Searching films that contain bismuth for a given band gap

Task: among 8 films that contain bismuth, identify one whose band gap is 1.215 eV to within 0.050 eV. The band gap is obtained with PBE+D3(BJ) calculations in CP2K 2026.2, one crystal at a time. From earlier calculations, the mean nearest-neighbour distances of the candidates are as follows.

```
candidate	crystal structure	film	mean nearest-neighbour distance (Å)
Sr2Bi3P3(111)	–	12 Å, P at the surface	2.94
BiSb3Te4Se2(010)	Cm	4.2 Å	2.74
Bi2TeO2(101)	I4/mmm	11.3 Å	2.45
SrBi3(111)	–	12 Å, Bi at the surface	3.45
Sr2Tl3Bi3(111)	–	12 Å, Tl at the surface	3.44
LaBiSe2O(100)	P4/nmm	8.2 Å	2.54
Sr2Sn3Bi3(111)	–	12 Å, Sn at the surface	3.30
AlGaBiAs(11-20)	R3m	4.3 Å	2.51
```

Among films that contain bismuth, a larger mean nearest-neighbour distance has mostly gone with a smaller band gap in earlier results, and we use this to choose.

Starting with SrBi3(111), the calculated band gap is 0.000 eV. The result is too low, so a crystal with a smaller mean nearest-neighbour distance comes next: AlGaBiAs(11-20), with a mean nearest-neighbour distance of 2.51 Å. It gives 1.254 eV. That is close enough to the target, so this crystal is the answer.